## Finding the pressure that gives MgS (rock salt) a chosen volume per atom

For MgS (rock salt), I searched for the pressure that gives a volume per atom of 15.041 Å³ within 0.100 Å³, using calculations with r2SCAN+D3(BJ) in VASP 6.6.1. I could only run the calculations at 0, 5, 10 and 15 GPa.

At 0 GPa, where I began, the value came out as 17.171 Å³. The value so far was too high. Since pressure lowers the volume per atom, I moved to 5 GPa, which gave 16.278 Å³. A straight line through the last two runs reaches the target at about 11.9 GPa. The nearest setting I could use was 10 GPa, and it gave 15.574 Å³. I drew a straight line through my last two results, which crosses the target near 13.8 GPa. The nearest setting available was 15 GPa, giving 14.999 Å³. That is close enough to the target of 15.041 Å³, and the search ended after four runs.